### Search over pressure for a target mean nearest-neighbour distance in HgSiN2 (P3m1)

The pressure is sought at which HgSiN2 (P3m1) has a mean nearest-neighbour distance of 1.8397 Å (tolerance 0.0010 Å). Runs are done with PBE in the unnamed code. The available settings are limited to 0, 2.5, 5, 7.5 and 10 GPa, and no runs are possible in between.

At 0 GPa, the first calculation yields 1.8632 Å. The result so far is too high, and pressure usually brings the atoms closer together. On that basis the search continues with 5 GPa, which returns 1.8489 Å. The last two runs, joined by a straight line, point to roughly 8.2 GPa. Run at 7.5 GPa: 1.8424 Å. The value moved toward the target without reaching it. A run further on, at 10 GPa, yields 1.8364 Å. The target of 1.8397 Å lies between the results for 7.5 GPa and 10 GPa, which are neighbouring settings, but neither result falls within tolerance. The closest is 7.5 GPa, at 1.8424 Å. Linear interpolation between the two reaches the target at about 8.6 GPa. The search ends without a matching setting.